We seek, among 14 crystals of space group Fm-3m, a crystal whose effective electron mass equals 0.13 mₑ to within 0.02 mₑ. Each candidate is computed in turn with PBEsol in the unnamed plane-wave code. The table below lists the minimum direct gap of each candidate, known from earlier calculations.

```
candidate  minimum direct gap (eV)
Ba2SbPO6                     2.863
Cs2SnBr6                     1.272
Sr2HfSiO6                    4.292
LuNbPb2O6                    2.347
K2TaSbO6                     2.673
Ba2TiPbO6                    1.672
Rb2SnCl6                     2.439
Ba2TaBiO6                    2.511
Ca2MgTeO6                    2.895
LaNbPb2O6                    1.568
SrCaHf2O6                    3.681
In2SiF6                      3.675
Cs2GePbI6                    0.747
Li3Bi                        1.091
```

The choice of candidates relies on a trend from earlier results for crystals of space group Fm-3m: a larger minimum direct gap mostly goes with a larger effective electron mass.

The calculation for Ba2TaBiO6 comes first and returns 0.69 mₑ.

Next is Cs2GePbI6, whose minimum direct gap of 0.747 eV is smaller. Its result is 0.12 mₑ.

With this, the crystal sought is found after two runs.